Calculations with VASP 6.6.1, using r2SCAN, are employed to determine the pressure at which the mean nearest-neighbour distance of Ta2NbRu3 (P4/mmm) equals 2.670 Å to within 0.002 Å. Calculations are, however, available only at 0, 5, 10 and 20 GPa, so the answer must be drawn from these settings alone.

The first run, at 0 GPa, gives 2.695 Å.

It is known that pressure usually brings the atoms closer together. As the result obtained so far is too high, the search moves accordingly to 10 GPa, where the value is 2.669 Å.

The target of 2.670 Å is thereby met to within the tolerance, and the search stops here.